### Dependence of the lattice parameter b of Co3NiSi8 (Cmmm) on pressure

Calculations with PBE in VASP 6.6.1 are used to find the pressure at which Co3NiSi8 (Cmmm) attains a lattice parameter b of 10.6629 Å, to within 0.0100 Å. Runs can be carried out at 0, 4, 8 and 16 GPa, and at no other setting.

The search begins at 0 GPa, where the result is 10.7375 Å.

The value obtained so far is too high. Since pressure usually shortens the lattice parameters, the next run uses 8 GPa, which gives 10.5893 Å.

Following a straight line through the two latest results leads to about 4.0 GPa. The nearest setting, 4 GPa, produces 10.6597 Å.

This is within the tolerance, and the search ends after three runs.